Among 10 crystals that contain iodine, the search looks for a density of 3.37 g/cm³, allowing 0.07 g/cm³. Each candidate is calculated separately with rVV10 in the unnamed plane-wave code.

Candidates, with their mean atomic mass as already known:

```
candidate            mean atomic mass (u)
Ga2IN (P3m1)                         70.1
MgI2 (P4_2/nmc)                      92.7
PdIClO8 (R3)                         36.1
YI (P-3m1)                          107.9
YPbI2N (P-6m2)                      112.8
In2ICl (Amm2)                        98.0
Sn3I5Br (P3m1)                      118.9
SnI2 (CdI2 type)                    124.2
CuH12C4I2N20 (P4nc)                  16.9
H2SeC6S2I2 (P-1)                     36.2
```

The search is guided by earlier results for crystals that contain iodine, in which a higher mean atomic mass mostly came with a higher density.

First, In2ICl is calculated. Result: 4.73 g/cm³.

Since the value is above the target, the search moves to a lower mean atomic mass. H2SeC6S2I2, at 36.2 u, yields 3.38 g/cm³.

The search ends with this crystal.